## Determination of the pressure that sets the c-axis product of resistivity and mean free path of In (I4/mmm)

For In (I4/mmm), the pressure is varied until the c-axis product of resistivity and mean free path equals 7.376 ×10⁻¹⁶ Ω m² within 0.009 ×10⁻¹⁶ Ω m². Each run uses PBEsol in FLEUR MaX-R8.1. For this search, runs are limited to 0, 0.5, 1 and 2 GPa.

The first run, at 0 GPa, gives 7.515 ×10⁻¹⁶ Ω m². Because the starting setting lies at the edge of the range and its result is too high, the remaining settings all lie on one side. Of these, 0.5 GPa is run next and yields 7.459 ×10⁻¹⁶ Ω m².

Fitting a straight line to the last two results puts the target near 1.24 GPa. The run is made at 1 GPa, the nearest available setting, and gives 7.382 ×10⁻¹⁶ Ω m². The target is met at 1 GPa, with 7.382 ×10⁻¹⁶ Ω m², after three runs.